Goal: a minimum direct gap of 0.60 eV, with a tolerance of 0.10 eV. Candidates: 15 crystals of three elements. Method: r2SCAN in the unnamed plane-wave code, one crystal per run.

Earlier calculations give the formation energy of each candidate:

| candidate | structure | formation energy (eV/atom) |
|---|---|---|
| Ce3HfO8 | C2/m | -3.6825 |
| Cs3As5O9 | P31m | -1.5462 |
| InAgS2 | I-42d | -0.5955 |
| Sc5InN6 | P2/m | -1.7985 |
| YAl3N4 | Cmmm | -1.3061 |
| MgV2O6 | C2/m | -2.6576 |
| Ga7BAs8 | Pm | -0.3588 |
| HfTiO4 | Pmmn | -3.4351 |
| LiCuCl2 | R-3m | -1.2279 |
| ThCN | C2/m | -1.1846 |
| Ti3GeO8 | P4/mmm | -2.5369 |
| MgGeSb2 | I-42d | -0.1373 |
| SrCd2As2 | P-3m1 | -0.7928 |
| BaNiF6 | R-3m | -2.7768 |
| InHO2 | Pmn2_1 | -1.5758 |

Among crystals of three elements, those with a higher formation energy mostly have a smaller minimum direct gap, according to earlier results. The choice follows that.

First up: ThCN. Result: 2.18 eV. To bring the value down, the next candidate has a higher formation energy: Ga7BAs8 (-0.3588 eV/atom). It returns 0.79 eV. The last two points suggest, on a straight line, a formation energy of about -0.2459 eV/atom. With -0.1373 eV/atom, MgGeSb2 is the closest remaining choice, giving 0.69 eV. The search ends here, after three runs. This crystal is the one sought.